The task is to find, among 12 crystals with the cubic perovskite structure, one whose maximum zone-centre phonon frequency without LO shift equals 376.5 cm⁻¹ within 20.0 cm⁻¹. Each candidate is calculated in turn with VASP 6.6.1 at the PBEsol level.

For each candidate, the bulk modulus from earlier calculations is given in the table below.

```
candidate  bulk modulus (GPa)
CaSnO3                  162.0
TlPbBr3                  22.7
CsZnCl3                  41.5
KMgCl3                   35.1
BaMoO3                  197.1
BaNbO3                  186.2
CaLiH3                   51.3
RbZnF3                   79.8
GeSnO3                  169.2
BaLiF3                   79.7
TaClF3                  159.5
BaRuO3                  171.1
```

Earlier results for crystals with the cubic perovskite structure show that a higher bulk modulus mostly goes with a higher maximum zone-centre phonon frequency without LO shift. This is used to guide the choice of candidates. The first crystal calculated is CsZnCl3, with a maximum zone-centre phonon frequency without LO shift of 197.7 cm⁻¹. Too low a value calls for a higher bulk modulus, and RbZnF3, with 79.8 GPa, is calculated next, yielding 378.0 cm⁻¹. The crystal looked for is thus identified, its result matching the target of 376.5 cm⁻¹.